Question: which of 12 crystals that contain lanthanum reaches a volume per atom of 40.5 Å³, within 1.0 Å³? I compute candidates one by one using LDA in VASP. Known values of the mean atomic mass for the candidates:

```
candidate    structure  mean atomic mass (u)
LaH3            I4/mmm                 35.48
La3AlSb          Pm-3m                113.09
LaF3              Pmmn                 48.98
La3AlP           Pm-3m                 94.94
LaBi       zinc blende                173.94
La3AlAs          Pm-3m                103.73
LaAgS2          P4/mmm                 77.72
La3SnC           Pm-3m                109.49
LaN          CsCl type                 76.46
LaSb          P6_3/mmc                130.34
La3AlBi          Pm-3m                130.54
LaTe       zinc blende                133.25
```

Among crystals that contain lanthanum, a higher mean atomic mass has mostly gone with a larger volume per atom in earlier results. This guides which candidate I try next. Starting with LaF3, I obtain 11.8 Å³. Too low. I pick LaTe, with a higher mean atomic mass of 133.25 u, and get 44.3 Å³. A linear estimate places the target at about 123.40 u in mean atomic mass. Among the remaining crystals, LaSb (130.34 u) is nearest. Its result is 40.6 Å³. It matches the target of 40.5 Å³, and I stop after three runs.